I looked for the pressure that gives GaInAsN (R3m) a lattice parameter a of 3.811 Å, allowing 0.005 Å either way. The calculations use PBE in VASP 6.6.1. The available runs cover 0, 2, 4 and 8 GPa and nothing in between.

I start at 8 GPa and get 3.707 Å.

At this point the value was too low, and it is known that pressure usually shortens the lattice parameters. Following that, I tried 2 GPa, which gave 3.782 Å.

From a straight line through the last two runs I expect the target near -0.3 GPa, so I go to 0 GPa, the closest available. The result is 3.812 Å.

This lies close enough to the target of 3.811 Å, and I stopped after three runs.